The question in this part is which of 11 crystals that contain palladium has an elastic constant C33 of 159.8 GPa, within 5.0 GPa, where the elastic constant C33 is calculated for one candidate at a time with SevenNet-l3i5 in SevenNet.

From earlier calculations, the volume per atom is available for every candidate, as shown in the following table.

```
candidate	structure	volume per atom (Å³)
NiCu2PdSn4	P-3m1	19.0
Co12PdIr3	P-6m2	12.2
Co5Pd	P4/mmm	11.9
EuAl9CoPd	P-6m2	18.2
TiPd4Ge	P-6m2	15.4
GdPdRuSi2	I-4m2	17.1
NiPdGe	P6_3/mmc	13.6
Ni3Pd3Si2Ge	P-6	13.1
Zr3Cu3PdSi2	P-62m	16.0
Ni9PdPt2	P4/mmm	12.2
ZnPd6BBi	P-6	15.3
```

Since earlier results for crystals that contain palladium show that a larger volume per atom generally comes with a lower elastic constant C33, this was used as a guide in the search.

The first candidate is NiPdGe, whose elastic constant C33 comes out as 168.8 GPa. Because the last result is too high, ZnPd6BBi was taken next, as its volume per atom of 15.3 Å³ is larger, and the calculation gives 162.1 GPa. This meets the target of 159.8 GPa within the tolerance, so the search ends with this crystal after two runs.